Which biaxial strain in the (001) plane brings the volume per atom of ZrTa3C4 (C2/m) to 11.251 Å³? We accept results within 0.010 Å³. Each run is done with VASP at the PBEsol level. Runs are only possible at -0.5, 0, +0.5 and +1 %.

Starting point: 0 %. This gives 11.341 Å³.

The search stands at a value that is too high. It is known that stretching a crystal usually gives it more volume. Following that, the next setting is -0.5 %. It gives 11.256 Å³.

That is within the tolerance of the target. The search ends here.